**Controlling the volume per atom of Zn6WO8 (Fm-3m) with the biaxial strain in the (001) plane**

Using the unnamed code with LDA, we search for the biaxial strain in the (001) plane at which the volume per atom of Zn6WO8 (Fm-3m) equals 10.28 Å³ to within 0.01 Å³. Only the following settings can be computed: -3, -2, -1 and 0 %.

At 0 %, the first calculation yields 10.43 Å³.

The result is too high. Physics helps with the next choice here: stretching a crystal usually gives it more volume. Following this, we move to -1 %, which gives 10.35 Å³.

If we draw a straight line through the last two results, it meets the target near -1.9 %. We therefore run at -2 %, the closest available setting, and obtain 10.28 Å³.

With this, the target of 10.28 Å³ is met within the tolerance, and we stop.